We determine the biaxial strain in the (0001) plane at which the Fermi velocity of TiS2 (CdI2 type) reaches 3.73 ×10⁵ m/s to within 0.06 ×10⁵ m/s, using PBE+D3(BJ) calculations in GPAW 26.7.0. No settings other than -3, -1.5, 0 and +1.5 % were included in the calculations.

An initial run at 0 % yields 3.33 ×10⁵ m/s. With the result too low and only one point available, the trend cannot be inferred, so we also calculate at +1.5 %, obtaining 2.99 ×10⁵ m/s. A linear estimate from the two latest runs gives approximately -1.8 %. Running at the nearest available setting, -1.5 %, yields 3.72 ×10⁵ m/s. The result agrees with 3.73 ×10⁵ m/s to within the tolerance, so the search ends here, after three runs in total.